## Screening crystals that contain selenium by band gap

This search goes through 11 crystals that contain selenium, calculating one band gap at a time with PBEsol in GPAW 26.7.0, until one comes within 0.05 eV of 0.50 eV. The crystal structures were relaxed beforehand with HSE06, a different method from the one used for these calculations.

We already have the mean atomic mass for all candidates, as listed below.

```
candidate	structure	mean atomic mass (u)
In2SeS4	I4/m	62.4
In2CuAgTe2Se2	C2	101.8
Zn2GaAgSe4	I-42m	78.0
In6TeSe2S12	I4/m	64.7
Bi2SeO2	I4/mmm	105.8
Al2CuAuSe4	I-4	78.8
ZnBeTeSe	P222_1	70.2
Cu2HgSiTeSeS2	Cm	78.3
ZnBeTeSe	Ima2	70.2
AlAgSe2	I-42d	73.2
Cd5HgSe2S4	P3m1	87.4
```

Earlier results for crystals that contain selenium show that those with a higher mean atomic mass mostly have a smaller band gap. We use this to guide the choice of the next candidate.

For ZnBeTeSe (P222_1), the first candidate, the calculated band gap is 1.53 eV.

The value lies above the target. We therefore choose a crystal with a higher mean atomic mass, namely Cd5HgSe2S4 (87.4 u), which gives 0.28 eV.

That is too low. Moving to a lower mean atomic mass, we take Al2CuAuSe4, whose mean atomic mass is 78.8 u. Its result is 0.47 eV.

That is close enough to 0.50 eV, and the search among the crystals is complete.